This search covers 11 crystals of space group I-4m2, and the aim is a volume per atom of 34.528 Å³ within 0.900 Å³. Candidates are calculated one by one with PW91 in SIESTA 5.4.2. Each candidate's mean atomic mass, known beforehand, appears in the table below.

```
candidate,mean atomic mass (u)
LiCr4AsO8,29.85
Sc5Al2N7,26.91
GeBiSbTe4,130.54
ZnCd2Te3,112.17
Si9C,26.48
LiCr4BiO8,39.42
Al3Sb2N,56.41
GeSb2Se4,90.29
Si9Ge,32.54
VAlO4,23.65
LiCr4SbO8,33.19
```

Earlier results for crystals of space group I-4m2 show that those with a higher mean atomic mass mostly have a larger volume per atom, and this guides the choice.

A first calculation, for Al3Sb2N, yields a volume per atom of 21.971 Å³.

This is too low, so a crystal with a higher mean atomic mass is next: GeSb2Se4, with 90.29 u. It gives 27.256 Å³.

With the result too low, ZnCd2Te3 is chosen for its higher mean atomic mass of 112.17 u. It yields 34.203 Å³.

Thus the crystal being looked for is found after three runs.